Selecting from crystals that contain antimony by band gap

Calculations with LDA in CP2K are used to search 9 crystals that contain antimony. The target is a band gap of 0.38 eV, with a tolerance of 0.04 eV. One candidate is calculated at a time. A prior relaxation with r2SCAN provided the crystal structures. We already know the mean atomic mass of all candidates. It is listed below.

\begin{tabular}{lr}
\hline
candidate & mean atomic mass (u) \\
\hline
BSbO4 (I4\_1/amd) & 32.8 \\
Al5SbAs3P (Cm) & 51.2 \\
Al5InSb6 (P3m1) & 81.7 \\
In3SbAsP (Imm2) & 95.4 \\
Ga6In6Sb9AsP2 (P1) & 97.5 \\
NiSb2O6 (P-31m) & 44.2 \\
LaMnSbO (P4/nmm) & 82.9 \\
Al6Sb5P (Pmm2) & 66.8 \\
Al4GaB3Sb8 (Cm) & 74.0 \\
\hline
\end{tabular}

Among crystals that contain antimony, a higher mean atomic mass mostly goes with a smaller band gap. We use this to guide the search.

A first calculation, for Al5InSb6, gives a band gap of 0.56 eV. Too high. We move to a higher mean atomic mass and select In3SbAsP, with 95.4 u. There the value is 0.00 eV. The last two results define a straight line. It reaches the target at a mean atomic mass of about 86.1 u. Among those left, LaMnSbO is closest, at 82.9 u, and gives 0.40 eV. This is the crystal we were looking for.